### Screening of crystals of space group C2 for a specified effective electron mass

Which of the 10 crystals of space group C2 has an effective electron mass of 0.458 mₑ, within 0.020 mₑ? To answer this, candidates were calculated one after another with PBEsol in GPAW. Prior calculations have established the band gap of all the candidates, and we summarise them as follows.

```
candidate    band gap (eV)
Al2In2Se3S3            0.7
Li6HS2Cl               3.1
AuAsP2Se7              0.4
Si2Se3S                2.3
Ge3Sn3N8               0.6
Al2B3N5                3.2
AlGa3Ag4Se8            0.4
TiSnO4                 2.4
Li2Ga2TeSe3            1.9
Na6HS2Cl               2.6
```

Earlier data for crystals of space group C2 suggest that the band gap and the effective electron mass vary together: where the band gap is larger, the effective electron mass is mostly larger as well. The choice of candidates followed this pattern.

We began with Li6HS2Cl, for which the effective electron mass was calculated to be 0.585 mₑ. The result lies above the target. The next candidate, Na6HS2Cl, has a smaller band gap (2.6 eV) and gave 0.486 mₑ. Fitting a straight line to the last two results suggests a band gap of roughly 2.5 eV. TiSnO4, at 2.4 eV, is the closest of the candidates left and gave 0.841 mₑ. The calculation for TiSnO4 moved the result in the wrong direction, showing that other factors besides the band gap play a part. The search went on. Since the value was too high, Al2In2Se3S3 was calculated next, its band gap of 0.7 eV being smaller. The result was 0.088 mₑ. Since the value was too low, Si2Se3S was calculated next, its band gap of 2.3 eV being larger. The result was 0.468 mₑ. As the value lies within the tolerance, this is the crystal sought, found after five runs.